We search 11 films with (001) faces for one whose ionisation energy equals 3.5 eV within 0.2 eV. Each candidate requires a calculation with LAK, carried out in VASP 6.6.1. Before the present calculations, all structures were relaxed with r2SCAN. For each candidate, the band gap has already been calculated. These values are collected in the following table.

```
candidate	crystal structure	film	band gap (eV)
YN(001)	rock salt	9.7 Å	0.9
TiO2(001)	Pnma	18.0 Å	3.2
HfO2(001)	P4_2/mnm	4.8 Å	2.9
PtSnSe(001)	P2_13	9.5 Å	0.7
Li4HN(001)	I4_1/a	4.9 Å	1.1
Sc2AlN3(001)	C2/m	17.7 Å	1.2
YAsO4(001)	I4_1/a	11.1 Å	4.7
SnO2(001)	Fd-3m	11.2 Å	1.7
Ge2SnO6(001)	C2/c	5.3 Å	1.8
Ge(001)	diamond	8.5 Å, H-capped	1.9
NbInO4(001)	P2/c	10.3 Å	3.2
```

For films with (001) faces, earlier results indicate that a larger band gap mostly goes with a higher ionisation energy, and the choice of candidates is guided by this.

The first candidate is NbInO4(001), and its ionisation energy comes out as 7.1 eV.

Since the value lies above the target, YN(001) follows, with its smaller band gap of 0.9 eV. It yields 3.4 eV.

After two runs, YN(001) is found to have 3.4 eV, which meets the target of 3.5 eV.